# A search among crystals of space group P4/mmm that contain sulfur for a prescribed formation energy

Among 11 crystals of space group P4/mmm that contain sulfur, a crystal is sought whose formation energy equals -0.8950 eV/atom to within 0.0600 eV/atom. Candidates are calculated one after the other with PBEsol in GPAW.

Values of the mean nearest-neighbour distance, known from earlier calculations, are tabulated below for all candidates.

| candidate | mean nearest-neighbour distance (Å) |
|---|---|
| Na4ReSN2 | 2.33 |
| Pb2SeS | 3.00 |
| RbLaZr2S6 | 2.66 |
| HgSnS2 | 2.79 |
| ZnPbSeS | 2.79 |
| RbLaHf2S6 | 2.65 |
| MgZnSeS | 2.60 |
| Ge2SeS | 2.73 |
| RbLaTi2S6 | 2.54 |
| CaCuS2 | 2.45 |
| HgPbTeS | 2.92 |

The choice is guided by earlier results for crystals of space group P4/mmm that contain sulfur, in which those with a larger mean nearest-neighbour distance mostly also have a higher formation energy.

The first crystal calculated is Pb2SeS, with the result -0.5324 eV/atom. With the value too high, HgSnS2 is chosen next for its smaller mean nearest-neighbour distance of 2.79 Å. Its result is -0.3084 eV/atom. Contrary to expectation from the rule of thumb, the result for HgSnS2 moved away from the target. The mean nearest-neighbour distance is thus only a partial guide, and the search goes on. Since the value is too high, a candidate with a smaller mean nearest-neighbour distance follows, namely MgZnSeS with 2.60 Å. The calculation gives -0.9171 eV/atom. This crystal is therefore the one sought, and the search ends.